**Which of the crystals of space group Pm has the transverse speed of sound we want?**

Among 10 crystals of space group Pm, the aim is one with a transverse speed of sound of 3.3 km/s, give or take 0.1 km/s. The transverse speed of sound is calculated with r2SCAN in VASP for one candidate after another. The table below lists the volume per atom of each candidate, taken from earlier calculations.

| candidate | volume per atom (Å³) |
|---|---|
| AlGa2BP2N2 | 13.506 |
| Si7Sn | 21.686 |
| Si7Pb | 22.066 |
| Al2Ga2Sb2AsP | 25.273 |
| Al3GaSb3As | 27.639 |
| GaAl3As4 | 22.847 |
| Ga4AsP3 | 20.823 |
| Si7Ge | 20.390 |
| Al3GaSbAs3 | 24.362 |
| Al3GaSbAs2P | 23.734 |

Guided by earlier results for crystals of space group Pm, the search relies on the finding that those with a larger volume per atom mostly show a lower transverse speed of sound.

The search starts with Al3GaSb3As, which gives 2.8 km/s. To bring the value up, a crystal with a smaller volume per atom is chosen: Al3GaSbAs3, at 24.362 Å³. It gives 3.1 km/s. A straight line through the last two results puts the target at a volume per atom of about 22.177 Å³. Of the candidates left, Si7Pb comes nearest (22.066 Å³), and it gives 3.7 km/s. Going by a straight line through the last two results, the target should sit at a volume per atom of about 23.597 Å³. Next comes Al3GaSbAs2P (23.734 Å³), giving 3.3 km/s. That matches the target of 3.3 km/s, so this crystal is the one sought.